Search among crystals that contain oxygen for a set minimum direct gap

Target: a minimum direct gap of 3.201 eV, within 0.200 eV, for one of 15 crystals that contain oxygen. Calculations are done one at a time with PBE+D3(BJ) in GPAW 26.7.0. Geometries come from an earlier relaxation with r2SCAN. Candidates with their known mean atomic mass:

| candidate | mean atomic mass (u) |
|---|---|
| MgSiO3 (Cm) | 20.1 |
| GeSe2O6 (P2_1/c) | 36.3 |
| Bi2O3 (P-4b2) | 93.2 |
| GeTe2O6 (P2_1/c) | 47.1 |
| GeO2 (Pbcn) | 34.9 |
| GaInO3 (P6_3/mmc) | 46.5 |
| MgSiO3 (R3c) | 20.1 |
| SiO2 (P6_222) | 20.0 |
| SiGeP2O (P2_1) | 35.7 |
| BeO (P4_2/mnm) | 12.5 |
| ZnCdSi2O6 (R3) | 33.0 |
| GeS2O6 (P2_1/c) | 25.9 |
| MgZn2CdO4 (Amm2) | 41.4 |
| SnO2 (P3_121) | 50.2 |
| Bi2O3 (P-3m1) | 93.2 |

For crystals that contain oxygen, earlier results link a higher mean atomic mass with a smaller minimum direct gap in most cases. Candidates are picked with this in mind.

Starting with MgSiO3 (R3c), the minimum direct gap comes out at 5.673 eV. Since the value is too high, a crystal with a higher mean atomic mass is chosen next. This is SnO2, with 50.2 u, and it gives 1.946 eV. Drawing a straight line through the two latest points gives a mean atomic mass of roughly 40.1 u. MgZn2CdO4, with 41.4 u, is nearest and yields 0.742 eV. The result for MgZn2CdO4 moved away from the target, against the rule of thumb. So the mean atomic mass is not all that counts. To bring the value up, GeS2O6 is chosen (mean atomic mass 25.9 u, lower). Result: 3.324 eV. That matches. Search done after four runs.